Using SevenNet 0.13.0 at the SevenNet-0 level, we searched for the share of In replaced by Al giving In6SbAs4P (Cm) a Poisson's ratio of 0.333, within 0.001. Only 0, 33.3, 50, 83.3 and 100 % can be used as settings for the runs.

The run at 83.3 % comes out at 0.315. This falls short of the target. To find the direction, a second run at 100 % was needed, and it gives 0.308. The last two points, joined by a straight line, meet the target at about 40 %. We used 33.3 %, the nearest setting, which gives 0.321. Right direction, not far enough: the run at 0 % yields 0.333. That is within the tolerance of the target, so the search stops here.